The question here is which of 10 crystals of space group P3m1 has an effective electron mass of 0.128 mₑ, within 0.007 mₑ. The effective electron mass is calculated for one candidate at a time with r2SCAN in the unnamed code.

The table below lists the minimum direct gap of each candidate, as known from earlier calculations.

| candidate | minimum direct gap (eV) |
|---|---|
| AlGa2Sb2As | 0.62 |
| MgZnSe2 | 2.24 |
| Zn3CdS4 | 2.09 |
| AlInBN3 | 1.43 |
| Si5SnC6 | 2.78 |
| MgHgS2 | 1.16 |
| BeCd5Te4Se2 | 0.72 |
| Zn6TeSe5 | 1.00 |
| Zn2Cd2Te3Se | 0.65 |
| AlIn3N4 | 0.59 |

For crystals of space group P3m1, a larger minimum direct gap has mostly been found together with a larger effective electron mass in earlier results. The search uses this to decide which candidate to calculate next.

The search starts with Zn2Cd2Te3Se, and the calculation gives 0.110 mₑ. Since the result lies below the target, a crystal with a larger minimum direct gap is taken next: Zn6TeSe5, at 1.00 eV, which gives 0.126 mₑ. The result matches the target of 0.128 mₑ within the tolerance, so the search stops with this crystal.